The target for ZnTe (zinc blende) is a uniaxial stress of -0.93 GPa, within 0.20 GPa. The setting to find is the strain along [110] under uniaxial stress, and PBEsol calculations in VASP are used for it. The choice is limited to -2.4, -1.2, +1.2 and +2.4 %. Settings in between can't be run.

A first run at +1.2 % comes out at 0.77 GPa. The value so far is too high. Since more stretching needs more tensile stress, the next setting to try is -2.4 %. It gives -1.66 GPa. The last two runs, joined by a straight line, point to about -1.3 %. So the next run is at -1.2 %, the nearest setting available, and it gives -0.81 GPa. Close enough to the target of -0.93 GPa. The search ends after three runs.

For reference, the full set of runs in the order they were done:

| strain (%) | uniaxial stress (GPa) |
|---|---|
| 1.2 | 0.77 |
| -2.4 | -1.66 |
| -1.2 | -0.81 |